The aim of this search is to find the number of layers at which the band gap of SnS2 (CdI2 type) reaches 1.30 eV, within 0.01 eV. Each setting is checked by a calculation with PBE+D3 in CP2K. Structural relaxation was carried out earlier with PBE+D3(BJ), and the relaxed structures served as input for these calculations. No runs can be made between the listed settings, which are 1, 2, 3 and 5 layers.

The initial run is made at 3 layers and returns 1.42 eV.

As the result is too high and the direction of change is not yet known, the workflow tries 5 layers next and obtains 1.30 eV.

The result is within the tolerance, so the workflow accepts it and stops the search.